**Setting the volume per atom of GaP (R-3m) through adjustment of the biaxial strain in the (10-10) plane**

For GaP (R-3m), the biaxial strain in the (10-10) plane is sought at which the volume per atom equals 20.22 Å³ within 0.04 Å³. The search uses PBE as implemented in VASP. It should be borne in mind that the workflow permits runs at -2.4, -1.6, -0.8 and 0 % alone.

The first run, at 0 %, gives 21.00 Å³. It is known that stretching a crystal usually gives it more volume. With the present value too high, the search therefore moves to −1.6 %, which returns 20.49 Å³. On a linear estimate from the two most recent runs, the target lies near −2.45 %. A run at −2.4 %, the nearest available setting, gives 20.25 Å³. The target is reached to within tolerance, and the search ends.